Minimum direct gap across a set of crystals of two elements

Using mBEEF in VASP, the minimum direct gap of 13 crystals of two elements is calculated one candidate at a time until one lies within 0.30 eV of 7.39 eV. The geometries were taken from an earlier relaxation with HSE06+D3.

The table below gives the known mean atomic mass of every candidate.

| candidate | structure | mean atomic mass (u) |
|---|---|---|
| Se2C | Pnma | 56.65 |
| SnO | Cmce | 67.35 |
| CF4 | C2/c | 17.60 |
| CO2 | rutile | 14.67 |
| GaS | R-3m | 50.89 |
| InSe | P6_3/mmc | 96.90 |
| ZrS2 | CdI2 type | 51.78 |
| CO2 | Pnma | 14.67 |
| CS2 | P4_2/mnm | 25.38 |
| HfSe2 | CdI2 type | 112.14 |
| GeCl3 | R-3 | 44.75 |
| CS2 | Pnma | 25.38 |
| InSe | P-6m2 | 96.90 |

Earlier results for crystals of two elements show that those with a higher mean atomic mass mostly have a smaller minimum direct gap. This trend guides the choice of candidates.

1. The first candidate is CS2 (P4_2/mnm), with a minimum direct gap of 3.51 eV.
2. This is too low, so a crystal with a lower mean atomic mass is next: CO2 (rutile), with a mean atomic mass of 14.67 u. It gives 7.50 eV.

This crystal meets the target of 7.39 eV within the tolerance, and the search stops.